Search among crystals of space group I4mm for a target formation energy

For 11 crystals of space group I4mm, the question is which one has a formation energy of -2.483 eV/atom within 0.100 eV/atom. Runs use PBEsol with the unnamed code, one crystal at a time. The following values of mean nearest-neighbour distance come from earlier calculations on the candidates.

```
candidate	mean nearest-neighbour distance (Å)
VSiGe	2.58
Fe2SiGe3	2.40
ZrTaCu	2.77
BaSr3Sb2O	2.88
BaMg3Nb2Al2O12	1.94
FeCoNi	2.45
LaRuSi3	2.50
NbWO5	1.87
Cs4Ca4SbAs2P	3.19
Y2Bi3SbBr2O8	2.35
HfTiPb2O6	2.05
```

Earlier results for crystals of space group I4mm show that those with a larger mean nearest-neighbour distance mostly have a higher formation energy. This trend guides the choice of candidates, and it applies only to crystals of space group I4mm.

Starting with BaMg3Nb2Al2O12, the calculated formation energy is -2.667 eV/atom. The next candidate, HfTiPb2O6, has a larger mean nearest-neighbour distance of 2.05 Å and gives -2.466 eV/atom. This crystal is the one sought, and the search ends after two runs.